### On the biaxial strain in the (0001) plane at which Si3Ge (R3m) attains a set minimum direct gap

The search concerns Si3Ge (R3m): which biaxial strain in the (0001) plane gives a minimum direct gap of 0.72 eV, within 0.05 eV? It is carried out with PBE in VASP. Runs can be performed at the following settings only: -3, -1.5, 0, +1.5 and +3 %.

The search begins at 0 %, which gives 1.06 eV.

The value is too high, and the direction to go is not yet clear. A second run at +1.5 % gives 0.73 eV. The target of 0.72 eV is met within the tolerance. The search is complete after two runs.